Finding the biaxial strain in the (001) plane that gives NiSi (Pnma) the desired mean nearest-neighbour distance

The search described below seeks the biaxial strain in the (001) plane at which NiSi (Pnma) has a mean nearest-neighbour distance of 2.2654 Å, within 0.0010 Å, with every run done with PBEsol in VASP 6.6.1. Runs are available at -1.6, -0.8, 0, +0.8 and +1.6 % and at no other settings, which means the setting in question can only be one of these.

The initial run is made at +1.6 % and gives 2.2774 Å. It is known that stretching a crystal usually moves its atoms apart. With the current value too high, this pointed the search toward 0 %, and the run there gave 2.2649 Å.

Since the value is within the tolerance, the search ends at this run, having used two runs in total. An interpolation between the runs places the exact value of 2.2654 Å at roughly +0.064 %.